### Finding a target effective electron mass among crystals that contain aluminium

Target: effective electron mass equal to 0.19 mₑ within 0.02 mₑ, among 10 crystals that contain aluminium. Method PBEsol, code ABINIT, one candidate per run.

The minimum direct gap of each candidate is known from earlier calculations:

```
candidate     structure  minimum direct gap (eV)
AlP         zinc blende                    3.113
AlGaIn2S6         P-6m2                    0.365
AlCuO2             R-3m                    2.513
Al4SbAs3          I-42m                    1.029
Al2MoO6           P-31m                    2.206
Al6AsN5            P31m                    2.775
YAlInN3            C2/m                    1.701
AlGa4As4P           R3m                    0.784
Zn2Al3GaO8         R-3m                    3.641
AlGa3S6              R3                    1.268
```

Previous results for crystals that contain aluminium say that a larger minimum direct gap mostly means a larger effective electron mass, at least within this group. The search relies on that.

1. The calculated effective electron mass of AlP, the first candidate, is 0.32 mₑ.
2. Too high. Moving to a smaller minimum direct gap, I ran Al6AsN5 (minimum direct gap 2.775 eV) and got 0.26 mₑ.
3. From a straight-line estimate the target should lie at a minimum direct gap of about 2.381 eV. Next is AlCuO2 (2.513 eV), giving 0.68 mₑ.
4. For AlCuO2 the value moved away from the target. The tendency with minimum direct gap does not hold here. Since the value is too high, a smaller minimum direct gap is needed. AlGa3S6, with 1.268 eV, gives 0.11 mₑ.
5. Linear estimate from the last two points: minimum direct gap about 1.443 eV. Nearest candidate left: YAlInN3 at 1.701 eV. Result: 0.19 mₑ.

This crystal meets the target within the tolerance. Total: five runs.